Matching a required mean nearest-neighbour distance within crystals of space group P6/mmm

This entry searches 12 crystals of space group P6/mmm for a mean nearest-neighbour distance of 2.0583 Å within 0.0300 Å, calculating one candidate at a time by PBEsol in SIESTA 5.4.2. Each candidate's mean atomic mass is given below. These values are known before the search starts.

```
candidate  mean atomic mass (u)
YV6Sn6                     85.1
Zr4Al3                     63.7
ScGa2                      61.5
NiPd                       82.6
YNb6Sn6                   104.5
Cu2Mo                      74.3
HfBe5                      37.3
BaSi2                      64.5
LaPd2Ge3                   94.9
WSeO6                      44.9
BaPd5                     111.6
TaB2                       67.5
```

I choose candidates with the help of earlier results for crystals of space group P6/mmm: in these, the mean atomic mass and the mean nearest-neighbour distance mostly rise together, so a higher mean atomic mass points to a larger mean nearest-neighbour distance.

1. For LaPd2Ge3, the first candidate, the result is 2.7472 Å.
2. To bring the value down I take WSeO6, whose mean atomic mass of 44.9 u is lower. It yields 1.8995 Å.
3. On a straight line through the last two results the target lies at a mean atomic mass of about 54.3 u, so I go to ScGa2, which comes nearest among the rest at 61.5 u. It yields 2.6382 Å.

The search ends without a match. From the results so far and the rule that guided the search, the wanted crystal should have a mean atomic mass between 44.9 u and 61.5 u, but none of the untried candidates falls in that range. The closest result was that of WSeO6, at 1.8995 Å.